Target: a net spin moment per atom of 0.406 μB ± 0.090 μB, among 11 films with (010) faces. Each net spin moment per atom is calculated individually with PBE in VASP.

Known values of density of states near the Fermi level from earlier calculations are collected here for all candidates.

```
candidate	crystal structure	film	DOS within 0.2 eV of the Fermi level (states/eV per atom)
CoNiCuSn(010)	P2_1/m	8.6 Å	0.982
Fe4Ni(010)	Fmmm	6.0 Å	0.975
VBiN2F2(010)	Cmmm	3.8 Å	0.665
Mn2Fe3Co5(010)	–	10 Å, Mn at the surface	0.941
MnCuAs(010)	Pnma	5.5 Å	0.717
HfTi2TaSi4(010)	–	10 Å, Ta at the surface	0.684
CoNiF4(010)	Cmmm	6.7 Å	1.112
FeB(010)	Pnma	5.9 Å	0.954
Co2Rh(010)	Immm	3.6 Å	1.267
TaVO4(010)	Cmmm	6.7 Å	0.503
CoAuSe4(010)	P2_1/c	12.0 Å	0.567
```

Earlier results for films with (010) faces show that those with a higher density of states near the Fermi level mostly have a larger net spin moment per atom. This guides the choice of the next candidate.

We start with Co2Rh(010). Its net spin moment per atom comes out as 1.620 μB. Since the value is too high, we choose Mn2Fe3Co5(010), whose density of states near the Fermi level is lower at 0.941 states/eV per atom. The result is 2.322 μB. The result for Mn2Fe3Co5(010) moved away from the target, against the rule of thumb, so the density of states near the Fermi level is not all that counts. Since the value is too high, we choose TaVO4(010), whose density of states near the Fermi level is lower at 0.503 states/eV per atom. The result is 0.333 μB. With this result, the sought crystal is found and the search is complete.